Among 14 films with (100) faces, we search for an electron affinity of 2.834 eV, with a tolerance of 0.100 eV. The electron affinity is calculated for one candidate after another, with r2SCAN in the unnamed code. The relaxation of the structures was done beforehand, with PBE. Below is the band gap of each candidate. These numbers are from earlier calculations.

| candidate | crystal structure | film | band gap (eV) |
|---|---|---|---|
| Ge4Sn(100) | C2/m | 6.1 Å, H-capped | 1.338 |
| Cu2GeSe3(100) | Imm2 | 4.0 Å | 0.759 |
| Si2GeC(100) | Pmn2_1 | 6.7 Å | 0.752 |
| Au4N3F3(100) | C2 | 9.0 Å | 0.356 |
| In5AsP4(100) | Imm2 | 8.5 Å | 1.445 |
| Sc2GeTe3Se(100) | Imm2 | 11.6 Å | 0.761 |
| TiVO4(100) | I-4m2 | 3.8 Å | 0.312 |
| AlIn2As2N(100) | Imm2 | 7.7 Å | 0.353 |
| MgZn3Cd2O6(100) | C2 | 15.2 Å | 1.172 |
| SnPb4S5(100) | I4/mmm | 8.5 Å | 1.423 |
| CuAgAs2S2(100) | Pmn2_1 | 5.8 Å | 1.288 |
| Al2O3(100) | Pbcn | 3.5 Å | 3.640 |
| In5AsN4(100) | Imm2 | 7.3 Å | 0.646 |
| SnO2(100) | P4_2/nmc | 7.2 Å | 0.764 |

For films with (100) faces, earlier results show that the band gap and the electron affinity mostly move in opposite ways. So a larger band gap points to a smaller electron affinity. I chose candidates with this in mind. We start with SnPb4S5(100). The result is 3.242 eV. The value is too high, so the next crystal needs a larger band gap. We try In5AsP4(100) (1.445 eV) and get 3.957 eV. For In5AsP4(100), the result went the wrong way. The rule of thumb does not hold here. The band gap alone does not decide the result. The search goes on. Since the result is too high, we look for a larger band gap. Al2O3(100) has 3.640 eV. Its result is 2.767 eV. It meets the target within the tolerance. The search needed three runs to find this crystal.